Selecting from crystals with the fcc structure by Drude plasma energy

Which of 15 crystals with the fcc structure has a Drude plasma energy of 10.1 eV, within 0.2 eV? We calculate the Drude plasma energy for one candidate at a time, with PBEsol in ABINIT.

The table below shows the volume per atom for each candidate, taken from earlier calculations.

```
candidate	volume per atom (Å³)
Ca	40.58
Pt	15.02
Al	16.22
Tl	28.36
Au	16.97
Pd	14.54
Ag	16.66
Zr	22.27
Ti	16.70
Rb	86.69
Rh	13.53
Re	14.61
Hf	21.68
Li	20.22
Cu	11.28
```

Among crystals with the fcc structure, a larger volume per atom mostly goes with a lower Drude plasma energy, as earlier results show. This guides our next pick.

Li goes first. It gives 6.6 eV. Too low. Rh has a smaller volume per atom, 13.53 Å³. Its result is 10.2 eV. This crystal fits the target of 10.1 eV. We end the search here.